We want the lattice parameter a of SrO (CsCl type) to come to 3.06 Å, within 0.01 Å, and ask which pressure achieves this. The answer comes from r2SCAN calculations in VASP 6.6.1. Only the settings 0, 5, 10, 15 and 20 GPa are open to calculation, and no values in between can be tried.

The search opens with a run at 0 GPa, which gives 3.11 Å. So far the value is too high. Physics gives a clear hint here: pressure usually shortens the lattice parameters. Following that hint, we move to 10 GPa and obtain 3.03 Å.

A straight line through the last two runs reaches the target at about 6.2 GPa. The nearest setting available is 5 GPa, which gives 3.06 Å. This result lies within the tolerance, which completes the search.

For reference, every run from the steps above is collected in the following table, in the order in which it was made.

\begin{tabular}{lr}
\hline
pressure (GPa) & a (Å) \\
\hline
0 & 3.11 \\
10 & 3.03 \\
5 & 3.06 \\
\hline
\end{tabular}